## Searching crystals of three elements for a target mean nearest-neighbour distance

Candidates: 11 crystals of three elements. Wanted: a mean nearest-neighbour distance of 1.827 Å, tolerance 0.040 Å. The mean nearest-neighbour distance is computed candidate by candidate with SevenNet-0 in SevenNet 0.13.0. Each candidate's mean atomic mass is known in advance:

| candidate | mean atomic mass (u) |
|---|---|
| Ni3Sn2S2 (R-3m) | 68.23 |
| NbAlO4 (P-42_1m) | 30.65 |
| CeNi2Ge2 (I4/mmm) | 80.55 |
| Mg3HgO4 (P2/m) | 42.19 |
| ZrSiO4 (P321) | 30.55 |
| Al4CoNi3 (P4/mmm) | 42.87 |
| TaWSi4 (P4/nmm) | 79.52 |
| CoNiO2 (R-3m) | 37.41 |
| La4BiSb3 (Pm-3m) | 141.24 |
| HfTa3O8 (Pmmm) | 70.78 |
| AlGa5Sb6 (Cm) | 92.18 |

Known trend for crystals of three elements: mean atomic mass and mean nearest-neighbour distance mostly rise together. The choice of candidates follows this.

Candidate 1 is ZrSiO4. The calculated mean nearest-neighbour distance is 1.771 Å.

Too low. So the next pick has a higher mean atomic mass. CoNiO2, with 37.41 u, gives 1.816 Å.

This crystal fits. The search is complete after two runs.